Which of 14 crystals that contain titanium has a c-axis product of resistivity and mean free path of 14.11 ×10⁻¹⁶ Ω m², within 0.50 ×10⁻¹⁶ Ω m²? We calculate the c-axis product of resistivity and mean free path one candidate at a time with r2SCAN in the unnamed code.

The Fermi velocity of each candidate is known from earlier calculations, as listed below.

```
candidate	structure	mean Fermi velocity (×10⁵ m/s)
TiCuAg	P3m1	3.31
ZrTiC	R3m	3.24
TiMoN	P3m1	4.97
TiTaW2	P4/mmm	4.92
LiTi2	I4/mmm	3.28
TiIr3	I4/mmm	4.00
TiTaMo	I4mm	3.28
TiAlCoCu	P4mm	3.02
TiNbAl2	I-4m2	3.55
TiRuCN	P3m1	3.28
TiTaAlRu	P4mm	2.62
TiGa3	P4/mmm	4.92
ZrTiCN	R3m	6.77
TiWN	P3m1	5.47
```

Among crystals that contain titanium, a higher Fermi velocity has mostly gone with a smaller c-axis product of resistivity and mean free path in earlier results, and this guides the search.

We start with ZrTiC, whose c-axis product of resistivity and mean free path comes out as 21.05 ×10⁻¹⁶ Ω m². This is too high, so a crystal with a higher Fermi velocity follows: TiNbAl2 (3.55 ×10⁵ m/s), giving 11.02 ×10⁻¹⁶ Ω m². A linear estimate places the target near a Fermi velocity of 3.45 ×10⁵ m/s. The closest remaining candidate, TiCuAg at 3.31 ×10⁵ m/s, yields 14.25 ×10⁻¹⁶ Ω m². With this result, the crystal matching 14.11 ×10⁻¹⁶ Ω m² is found.